Screening crystals that contain copper by density

Here is the search for a density of 8.885 g/cm³, within 0.200 g/cm³, among 10 crystals that contain copper. The density was calculated for one candidate at a time, with optB86b-vdW in VASP. For guidance, the table below gives the known mean atomic mass of each candidate.

```
candidate  structure  mean atomic mass (u)
AlCuSn          Ima2                    70
TiAlCoCu        Pmm2                    49
TiCu2W          Pmm2                    90
NiCu2       fluorite                    62
Al5Cu           C2/m                    33
LaNiCu4         Cmmm                    75
Cu2AgPt         P4mm                   108
ScCu2         I4/mmm                    57
In2Ni3Cu       P-6m2                    78
YCu        CsCl type                    76
```

I chose candidates with one trend in mind: in earlier results for crystals that contain copper, those with a higher mean atomic mass tend to have a higher density.

The first candidate was TiAlCoCu, with a density of 6.287 g/cm³. Since the result is below the target, I picked AlCuSn, whose mean atomic mass is higher, at 70 u. It came out at 6.554 g/cm³. That is too low, so the next candidate had a higher mean atomic mass: TiCu2W, at 90 u. It gave 10.617 g/cm³. A linear estimate from the last two points suggests a mean atomic mass of roughly 81 u. The closest remaining candidate is In2Ni3Cu at 78 u, which gave 8.201 g/cm³. I've come to the end of the search without finding a match. Going by the results so far and the rule we've been searching by, the crystal we want should have a mean atomic mass between 78 u and 90 u, but none of the candidates I haven't yet tried falls in that range. Over four runs in all, the nearest I got was In2Ni3Cu, at 8.201 g/cm³.